### Selection of a candidate from crystals of space group R3m on the basis of minimum direct gap

Which of 10 crystals of space group R3m has a minimum direct gap of 1.451 eV within 0.040 eV? To answer this, candidates were calculated one after another using r2SCAN as implemented in VASP. The structures employed here were taken from earlier relaxations performed with r2SCAN+rVV10.

For all candidates, the mean atomic mass is available beforehand, as listed below.

```
candidate   mean atomic mass (u)
GeBiSbTe4                    131
Sc2TeSe2                      75
GeBi2Se4                     115
GeSiC2                        31
BP                            21
Ge2BiSbTe5                   124
ScGeBiTe4                    120
Sb2TeSe2                     106
GaBAsP                        47
Sc2GeSe4                      68
```

For crystals of space group R3m, earlier calculations indicate that the minimum direct gap is mostly smaller where the mean atomic mass is higher. This relation informed the order in which candidates were examined. Starting with Sc2GeSe4, the calculated minimum direct gap is 0.902 eV. As the result falls short of the target, we turned to GeSiC2, whose mean atomic mass is lower (31 u). The calculated value is 1.533 eV. From the last two results, a linear estimate gives a mean atomic mass of approximately 36 u. Among the candidates not yet calculated, GaBAsP (47 u) is nearest, and its value is 1.476 eV. This crystal meets the requirement, and no further candidates were examined.